The question was at which pressure the lattice parameter c of SbAs3 (Pm) comes to 5.665 Å, within 0.004 Å. I answered it by calculations with PBEsol in the unnamed plane-wave code. Please keep in mind that the runs are restricted to 0, 0.5, 1 and 2 GPa.

A first run at 0 GPa gave a value of 5.734 Å.

With the result too high, I relied on the fact that pressure usually shortens the lattice parameters. That points towards 0.5 GPa, which gave 5.716 Å.

A linear estimate based on the last two runs gives about 1.92 GPa, so I took the nearest available setting, 2 GPa. It gave 5.664 Å.

With this result the target is met within the tolerance, after three runs.